Calculations with PBEsol, performed in SIESTA 5.4.2, are used to locate the biaxial strain in the (0001) plane at which MgSiO3 (R-3) has a mean nearest-neighbour distance of 1.8162 Å, within 0.0020 Å. Calculations are available only at the following settings: -3, -2, -1 and 0 %.

At -2 %, the starting point, the calculation returns 1.8059 Å.

It is well established that stretching a crystal usually moves its atoms apart. As the current result was too low, the setting 0 % was the sensible next choice, and it returned 1.8267 Å.

The two latest results, joined by a straight line, suggest about -1.0 %. At -1 %, the closest available value, the calculation gives 1.8161 Å.

That is close enough to the target of 1.8162 Å, so the search stops after three runs.